This part looks for a crystal among 11 crystals of space group P3m1 that contain nitrogen whose formation energy is -0.75 eV/atom, with a tolerance of 0.03 eV/atom. Candidates are calculated one after the other with r2SCAN, using the unnamed plane-wave code.

Earlier calculations give the volume per atom for every candidate, as shown in the following table.

```
candidate,volume per atom (Å³)
Ga2In4As3N3,19.8
Nb2Mo2CN3,10.5
MgGeSbN,20.7
ScAlIn4N6,14.5
MgGeAsN,17.9
HfTi2CN2,10.5
MgGePN,16.8
B2SbN,12.1
HfCuN2,11.7
NbMoN2,10.4
In2AsN,21.5
```

Earlier results for crystals of space group P3m1 that contain nitrogen show that those with a larger volume per atom mostly also have a higher formation energy. This was used to guide the choice of candidates.

Starting with Ga2In4As3N3, the formation energy comes out as -0.06 eV/atom.

This is too high, so the next candidate has a smaller volume per atom: ScAlIn4N6, with 14.5 Å³. It gives -0.58 eV/atom.

A straight line through the two latest results points to a volume per atom near 12.8 Å³. The remaining candidate closest to this is B2SbN (12.1 Å³). The calculation yields 0.80 eV/atom.

Against the rule of thumb, B2SbN gives a value further from the target. So the volume per atom is only a rough guide, and more candidates are tried. Since the result is above the target, a crystal with a smaller volume per atom is chosen next. This is NbMoN2, whose volume per atom is 10.4 Å³, and it gives -0.86 eV/atom.

The value is too low. The next choice is therefore HfCuN2, which has a larger volume per atom of 11.7 Å³, and its result is -0.74 eV/atom.

With this value inside the tolerance, this crystal is the one that was looked for.